Which of 11 crystals of space group Pnma has a Young's modulus of 12.1 GPa, within 2.0 GPa? Young's modulus is calculated one candidate at a time with PET-OMat-S+D3(BJ) in UPET.

The table gives the mean nearest-neighbour distance of each candidate, taken from earlier calculations.

```
candidate  mean nearest-neighbour distance (Å)
Sb2Te3                                  2.9103
ScSbSe3                                 2.6823
Na3LiGe4                                2.7425
Li3NbO4                                 1.8953
In2SeS                                  2.5726
Cs3LiGe4                                3.0002
MoTeSe                                  2.5899
HgSe                                    2.5379
LaScSe3                                 2.7175
KBaI3                                   3.4242
HgS                                     2.3898
```

The choice is guided by earlier results for crystals of space group Pnma: where the mean nearest-neighbour distance is larger, the Young's modulus is mostly lower.

Start with Li3NbO4. Its Young's modulus is 66.7 GPa.

This is too high, so a crystal with a larger mean nearest-neighbour distance is taken next: LaScSe3, whose mean nearest-neighbour distance is 2.7175 Å. It gives 77.8 GPa.

The result for LaScSe3 goes the wrong way. Mean nearest-neighbour distance does not decide everything. Search goes on. To bring the result down, KBaI3 was tried, having a larger mean nearest-neighbour distance of 3.4242 Å. It gives 11.3 GPa.

That meets the target. The search ends with this crystal after three runs.